# Exercise: a search through crystals of three elements for a chosen effective electron mass

Using LDA in VASP 6.6.1, we look for a crystal with an effective electron mass of 0.34 mₑ, within 0.03 mₑ, among 14 crystals of three elements. The candidates are calculated one by one.

From earlier calculations we already know the minimum direct gap of every candidate. Here they are:

| candidate | minimum direct gap (eV) |
|---|---|
| Li2SiO3 (Cmc2_1) | 5.678 |
| Zn5TeSe4 (R3m) | 0.425 |
| AlInO3 (P6_3/mmc) | 2.809 |
| TaNO (P2_1/c) | 2.045 |
| TiZnN2 (I-42d) | 2.452 |
| HfTiO4 (Cmmm) | 2.222 |
| RbNa5S6 (Amm2) | 1.581 |
| AlGa3P4 (P-43m) | 1.468 |
| ScInO3 (R3c) | 2.972 |
| InAlSb2 (P-4m2) | 0.555 |
| LaScO3 (P-6m2) | 1.855 |
| MgZnSe2 (R3m) | 1.582 |
| Si3GeO8 (Immm) | 3.901 |
| SiSnC3 (R3m) | 0.334 |

Earlier results tell us something useful here: among crystals of three elements, the effective electron mass is mostly larger when the minimum direct gap is larger. The choice of candidates follows this trend.

Our first run is for TiZnN2, which gives 0.69 mₑ. That is too high, so the next candidate should have a smaller minimum direct gap: InAlSb2, with 0.555 eV. It gives 0.04 mₑ. Fitting a straight line through the last two results, the target lies near a minimum direct gap of 1.431 eV. So we try AlGa3P4, with a minimum direct gap of 1.468 eV, and obtain 0.31 mₑ. That is close enough to the target of 0.34 mₑ, so the search ends with this crystal after three runs.